Which of 11 crystals that contain lithium has a band gap of 1.404 eV, within 0.200 eV? The band gap is calculated with HSE06 in VASP 6.6.1, one candidate at a time.

Earlier calculations give the following mean nearest-neighbour distance for each of the candidates.

| candidate | structure | mean nearest-neighbour distance (Å) |
|---|---|---|
| LiAlS2 | I-42d | 2.3020 |
| Li3TaO4 | I-43m | 1.9662 |
| LiTaS3 | R3c | 2.3534 |
| LiGaS2 | I-42d | 2.3199 |
| Li3BiO4 | I-43m | 2.0031 |
| LiInSe2 | R-3m | 2.7670 |
| Li2CO3 | P6_3/mcm | 1.5692 |
| Li2GeTe3 | Imm2 | 2.6161 |
| LiCdAgSiSe4 | I-4 | 2.4102 |
| LiTaO2 | P6_3/mmc | 2.1138 |
| LiInSi2O6 | C2/c | 1.7035 |

Since earlier results for crystals that contain lithium show that those with a larger mean nearest-neighbour distance mostly have a smaller band gap, the mean nearest-neighbour distance of each candidate offered a guide to where its band gap would lie.

LiInSi2O6 is calculated first. Its band gap is 5.679 eV.

This is above the target, and Li2GeTe3 is chosen next for its larger mean nearest-neighbour distance of 2.6161 Å. It yields 0.633 eV.

The last two results, joined by a straight line, point to a mean nearest-neighbour distance of about 2.4767 Å. Running LiCdAgSiSe4 (2.4102 Å), the nearest remaining, gives 2.107 eV.

For reference, the mean nearest-neighbour distance sought lies in the interval from 2.4102 Å to 2.6161 Å, as follows from the results so far and the rule used to choose candidates. The untried candidates all lie outside this interval. The search therefore closes without a match, and the closest computed value is 2.107 eV, for LiCdAgSiSe4.